# InP (wurtzite): band gap controlled by strain along [0001] under uniaxial stress

We look for the strain along [0001] under uniaxial stress that brings the band gap of InP (wurtzite) to 0.848 eV, within 0.020 eV, using r2SCAN calculations in the unnamed plane-wave code. Runs are possible only at the following settings: 0, +1.5, +3 and +4.5 %.

First run: 0 %, giving 1.098 eV. With the first run at the edge of the range already too high, the remaining candidates all lie on one side. The next is +1.5 %, with 0.974 eV. A straight line through the last two runs reaches the target at about +3.0 %. The nearest available setting is +3 %, which gives 0.838 eV. This matches the target of 0.848 eV within the tolerance, so the search ends after three runs.

Summary of all runs, in chronological order:

```
strain (%),band gap (eV)
0,1.098
1.5,0.974
3,0.838
```